We want to find the share of Cd replaced by Zn at which the volume per atom of CdHgTeS (R3m) comes to 28.791 Å³, to within 0.200 Å³, using r2SCAN calculations in the unnamed plane-wave code. The setup allows runs at 0, 33.3, 66.7 and 100 % only, and nothing in between.

The first run, at 100 %, gives 27.160 Å³. The first run already used the setting at the end of the range, and its value came out too low. Only settings on one side remain, so the next run used 66.7 %, which gave 28.206 Å³.

From a linear estimate through the last two points, the target lies near 48 %. We ran the closest available setting, 33.3 %, and obtained 29.306 Å³. Settings 33.3 % and 66.7 % sit next to each other and their results enclose the target of 28.791 Å³. Neither is close enough to count. The nearer one is 33.3 %, which gave 29.306 Å³. Drawing a straight line between the two results, the target would be met at roughly 49 %.